At which biaxial strain in the (001) plane does SrFeO2 (P4/mmm) have a Fermi velocity of 3.332 ×10⁵ m/s? A deviation of up to 0.020 ×10⁵ m/s is accepted. The search uses PBEsol calculations run in Quantum ESPRESSO 7.5. Runs are possible only at the following settings: 0, +0.8, +1.6 and +2.4 %.

The first setting is +1.6 %. It yields 3.376 ×10⁵ m/s. This value is too high. One run does not show which way to go. A second run is therefore made at 0 %. It gives 3.621 ×10⁵ m/s. Turning around, the next run is at +2.4 %. The result is 3.274 ×10⁵ m/s. The settings +1.6 % and +2.4 % are neighbours in the range. The target of 3.332 ×10⁵ m/s lies between their results. Neither result is within the tolerance. The closer one is +1.6 %, with 3.376 ×10⁵ m/s. A straight line between the two results reaches the target at about +1.95 %.

Every run described above appears in the next table. The order matches the order of the calculations.

| strain (%) | mean Fermi velocity (×10⁵ m/s) |
|---|---|
| 1.6 | 3.376 |
| 0 | 3.621 |
| 2.4 | 3.274 |